The aim is a crystal with a volume per atom of 11.3 Å³, within 0.3 Å³, chosen from 13 crystals of space group I4/mmm that contain fluorine. Candidates are calculated one by one with PBE+U in VASP 6.6.1. The following table gives the mean atomic mass of the candidates, which is known beforehand.

| candidate | mean atomic mass (u) |
|---|---|
| Na3Fe2F7 | 26.14 |
| KNa2Mn2F7 | 27.33 |
| Cs3Fe2F7 | 53.62 |
| Rb3Fe2F7 | 41.76 |
| Cs2KCoF6 | 47.78 |
| K3Fe2F7 | 30.16 |
| SrCo2F8 | 32.50 |
| MgV2F8 | 25.29 |
| Sr3Cr2O5F2 | 40.40 |
| RbNa2Ni2F7 | 31.82 |
| Cs3CoF6 | 57.17 |
| Cs3Ni2F7 | 54.09 |
| Cs2CoPdF6 | 54.52 |

Earlier results tell me that, for crystals of space group I4/mmm that contain fluorine, the volume per atom mostly follows the mean atomic mass. This guides which candidate I try next.

The first candidate is K3Fe2F7. It gives 15.9 Å³. The result is too high. The next candidate should have a lower mean atomic mass, so I take MgV2F8, with 25.29 u, and obtain 11.1 Å³. This is near enough to 11.3 Å³, and I take this crystal as the one sought.